### Screening films with (11-20) faces for a given surface energy

Which of 15 films with (11-20) faces has a surface energy of 0.42 J/m², within 0.07 J/m²? We calculate the surface energy one candidate at a time with PET-OMat-S+D3(BJ) in UPET 0.3.1. The table lists the mean nearest-neighbour distance for each candidate, taken from earlier calculations.

\begin{tabular}{lrrr}
\hline
candidate & crystal structure & film & mean nearest-neighbour distance (Å) \\
\hline
MgZn3O4(11-20) & P3m1 & 4.9 Å & 1.92 \\
AlAs(11-20) & wurtzite & 12.0 Å & 2.44 \\
AlIn4Sb3As2(11-20) & R3m & 4.5 Å & 2.65 \\
CdHgTeS(11-20) & R3m & 6.5 Å & 2.59 \\
CaBe2As2(11-20) & P-3m1 & 11.4 Å & 2.38 \\
AgBiS2(11-20) & R-3m & 4.1 Å & 2.41 \\
Al2GaN3(11-20) & P3m1 & 9.4 Å & 1.86 \\
Na2PdC2(11-20) & P-3m1 & 4.5 Å & 1.89 \\
Cd3TeSeS(11-20) & P3m1 & 6.5 Å & 2.60 \\
GaAlAs2(11-20) & P3m1 & 6.0 Å & 2.45 \\
In3As2P(11-20) & P3m1 & 8.6 Å & 2.59 \\
AlGaO3(11-20) & R3c & 9.9 Å & 1.86 \\
K5BrCl4(11-20) & R-3m & 6.8 Å & 3.12 \\
LaLuO3(11-20) & P3m1 & 7.5 Å & 2.18 \\
Ba2SO(11-20) & R-3m & 6.2 Å & 2.72 \\
\hline
\end{tabular}

In earlier results for films with (11-20) faces, the mean nearest-neighbour distance and the surface energy mostly moved in opposite directions, with a larger mean nearest-neighbour distance matching a lower surface energy. This informs which candidate comes next.

First, GaAlAs2(11-20): the result is 0.84 J/m². Since the value is above the target, we turn to Ba2SO(11-20), with a larger mean nearest-neighbour distance of 2.72 Å. It returns 0.76 J/m². Too high. The next choice is K5BrCl4(11-20), whose mean nearest-neighbour distance of 3.12 Å is larger, and its result is 0.36 J/m². The result is close enough to 0.42 J/m², and this crystal completes the search.